### Finding the right ionisation energy among films that contain germanium

Which of 12 films that contain germanium has an ionisation energy of 7.9 eV, within 0.2 eV? We calculate the ionisation energy with r2SCAN in VASP, one candidate at a time.

Earlier calculations give the band gap of each candidate. Here they are.

| candidate | crystal structure | film | band gap (eV) |
|---|---|---|---|
| Cu2GeS3(010) | Cc | 11.2 Å | 0.742 |
| GeSb2Te2Se2(10-11) | R-3m | 10.6 Å | 0.206 |
| Ge5C(11-20) | P3m1 | 3.8 Å | 0.533 |
| GeSnO4(010) | Cmmm | 6.6 Å | 1.915 |
| NaAlGe(100) | P4/nmm | 8.3 Å | 0.201 |
| GeSn4Te4Se(11-20) | R3m | 8.7 Å | 0.848 |
| GeSe2O6(010) | P2_1/c | 7.0 Å | 3.790 |
| GePb3C2(11-20) | P3m1 | 5.9 Å | 0.485 |
| GeO2(100) | rutile | 8.9 Å | 2.915 |
| TiGeO4(100) | P-42_1m | 6.8 Å | 2.816 |
| Si2Ge(11-20) | P3m1 | 5.8 Å, H-capped | 1.746 |
| SiGe2Sn(110) | I-42d | 8.4 Å, H-capped | 1.397 |

We can lean on earlier results for films that contain germanium. In those, crystals with a larger band gap mostly had a higher ionisation energy. The choice follows this trend.

1. First up is GePb3C2(11-20), with an ionisation energy of 4.2 eV.
2. Too low. The next candidate should have a larger band gap. We choose TiGeO4(100), whose band gap is 2.816 eV, and get 8.4 eV.
3. This is too high, so we go to a crystal with a smaller band gap. That is GeSnO4(010), with 1.915 eV. Its result is 8.0 eV.

This is the crystal we were looking for.